### Finding the share of Se replaced by S that gives Zn2TeSe (P3m1) a chosen lattice parameter a

The question here is at which share of Se replaced by S the lattice parameter a of Zn2TeSe (P3m1) reaches 4.158 Å, within 0.007 Å. We answer it with calculations using PBE in the unnamed plane-wave code. Results can be looked up for the settings 0, 33.3, 66.7 and 100 %, but not for any intermediate setting.

The search begins with a run at 66.7 %. The result is 4.143 Å. This value is too low. With only one run we cannot tell in which direction to move, so we try 100 % next and get 4.111 Å.

The change went the wrong way, so we reverse and run at 0 %, which yields 4.210 Å. The target is now bracketed by 0 % and 66.7 %. We continue at 33.3 %, between these two, which gives 4.176 Å. The target of 4.158 Å lies between the results for 33.3 % and 66.7 %, two neighbouring settings, and neither comes close enough. The best available is 66.7 % at 4.143 Å. Interpolating linearly between them puts the target at roughly 52 %.

The runs described so far are summarised below, in the order in which they were made.

\begin{tabular}{lr}
\hline
share replaced (\%) & a (Å) \\
\hline
66.7 & 4.143 \\
100 & 4.111 \\
0 & 4.210 \\
33.3 & 4.176 \\
\hline
\end{tabular}